Which of the crystals that contain selenium has the required density?

Here we search 12 crystals that contain selenium for a density of 7.14 g/cm³, allowing 0.10 g/cm³ either way. Every calculation is a PW91 run in VASP 6.6.1, made for one candidate before moving on.

We start from the following table, which gives the known mean atomic mass of each candidate.

| candidate | structure | mean atomic mass (u) |
|---|---|---|
| Zn4PtTe4Se | P4mm | 105 |
| PbSe | rock salt | 143 |
| InAgSe2 | I-42d | 95 |
| GaAuSe2 | P3m1 | 106 |
| ScSe | NiAs type | 62 |
| ScInSe3 | P6_3/mmc | 79 |
| HfSnSe4 | P-4m2 | 102 |
| Ge3TeSeS | Cm | 76 |
| LiGaSeS | I2_12_12_1 | 47 |
| Pb3TeSe2 | P-3m1 | 151 |
| GaCuSeS | I2_12_12_1 | 61 |
| ZnCdSeS | R3m | 72 |

In earlier results for crystals that contain selenium, those with a higher mean atomic mass have mostly had a higher density, so we choose candidates with this in mind. Take Pb3TeSe2 first. Its calculated density is 7.93 g/cm³. To bring the value down, we move to PbSe, whose mean atomic mass of 143 u is lower. Its result is 7.95 g/cm³. With PbSe the value has moved the wrong way, which shows that the mean atomic mass is not the only factor. We carry on with the search. To bring the value down, we move to Zn4PtTe4Se, whose mean atomic mass of 105 u is lower. Its result is 7.10 g/cm³. So this is the crystal we were seeking, and no further candidates need be examined.